This brief records a search among 10 crystals that contain sodium for a density of 3.9 g/cm³ (tolerance 0.1 g/cm³). Each candidate is calculated in turn with VASP at the PBE level. The candidates and their mean atomic mass, which is already known, are given below.

| candidate | mean atomic mass (u) |
|---|---|
| NaAsTe3 (R-3c) | 96.1 |
| Na3H2 (R-3m) | 14.2 |
| NaBe2 (cubic Laves) | 13.7 |
| NaAl2 (P-6m2) | 25.7 |
| Na6Hf (Fm-3m) | 45.2 |
| Na4HF3 (Pm-3m) | 18.7 |
| NaLi3S2 (P-3m1) | 18.0 |
| NaLi5 (P6/mmm) | 9.6 |
| NaI2 (fluorite) | 92.3 |
| NaH (P-1) | 12.0 |

Earlier results for crystals that contain sodium show that those with a higher mean atomic mass mostly also have a higher density. This relation guides the choice of the next candidate.

Na6Hf is calculated first. Its density is 2.1 g/cm³.

Being too low, the last result points to a higher mean atomic mass. NaI2, with 92.3 u, is calculated next and gives 3.9 g/cm³.

This crystal therefore meets the requirement, and the search concludes after two runs.